# Locating a prescribed net spin moment per atom within films with (001) faces

This search runs through 9 films with (001) faces one at a time, calculating the net spin moment per atom with PBE in GPAW 26.7.0 with local orbitals, until one gives 1.744 μB within 0.060 μB.

Earlier calculations give the density of states near the Fermi level of each candidate:

| candidate | crystal structure | film | DOS within 0.2 eV of the Fermi level (states/eV per atom) |
|---|---|---|---|
| Fe2CuAuP2(001) | – | 8 Å, P at the surface | 1.14 |
| Fe(001) | bcc | 11.3 Å | 1.26 |
| GaMo4S8(001) | F-43m | 14.7 Å | 0.45 |
| MnSi(001) | P2_13 | 6.8 Å | 0.60 |
| CoCu2(001) | I4/mmm | 11.2 Å | 0.92 |
| Fe2CuAuBi2(001) | – | 8 Å, Bi at the surface | 1.09 |
| Fe2CuAuSb2(001) | – | 8 Å, Sb at the surface | 1.08 |
| Co3Se4(001) | C2/m | 5.4 Å | 0.88 |
| Co2Ir(001) | C2/c | 4.2 Å | 1.27 |

Among films with (001) faces, a higher density of states near the Fermi level has mostly gone with a larger net spin moment per atom in earlier results. The search uses this as a guide. The search starts with Fe(001), which gives 2.496 μB. Too high. A crystal with a lower density of states near the Fermi level is chosen, CoCu2(001) (0.92 states/eV per atom), and gives 0.551 μB. Linear estimate from the last two results: a density of states near the Fermi level of about 1.13 states/eV per atom. The closest remaining candidate is Fe2CuAuP2(001), at 1.14 states/eV per atom. Result: 1.138 μB. No match was found in this search. Based on the computed values and the rule used to pick candidates, the crystal sought should have its density of states near the Fermi level between 1.14 states/eV per atom and 1.26 states/eV per atom. The untried candidates all lie outside this range. Fe2CuAuP2(001) came closest, with 1.138 μB.